Runs with rigid-ion Morse in LAMMPS were made to find the biaxial strain in the (010) plane at which Si2GeSnO8 (Imm2) had an in-plane stress of −10.7 GPa, within 1.0 GPa. Calculations could be carried out only at -2, -1, +1 and +2 %.

A first calculation was made at −2 %. The result was −14.0 GPa.

The run left the value too low. As more stretching needs more tensile stress, the setting was moved to +1 %, and the result was 6.0 GPa.

Since the target fell between the values at −2 % and +1 %, −1 % was chosen next. It gave −6.7 GPa.

The search ended without a setting that met the tolerance. The target of −10.7 GPa lay between the results for the neighbouring settings −2 % and −1 %, but neither was close enough. The closer of the two was −2 %, with −14.0 GPa. A straight line between the two results reached the target at about −1.5 %.

Each run from the steps above appears in the table below, listed in the order of execution.

```
strain (%)	in-plane stress (GPa)
-2	-14.0
1	6.0
-1	-6.7
```